Matching a target minimum direct gap in BaZrCl2O2 (P4mm) by varying the pressure

Which pressure gives BaZrCl2O2 (P4mm) a minimum direct gap of 1.95 eV, within 0.02 eV? To find out, we ran PBEsol calculations in Quantum ESPRESSO 7.5 at several settings. The calculations are restricted to the following settings: 0, 4, 8 and 16 GPa.

Starting at 0 GPa, we obtain 1.85 eV.

Since the value from the first run is too low and that run already used the end of the range, every remaining candidate lies on one side. The next candidate, 4 GPa, gives 1.96 eV. This lies within the tolerance, which completes the search.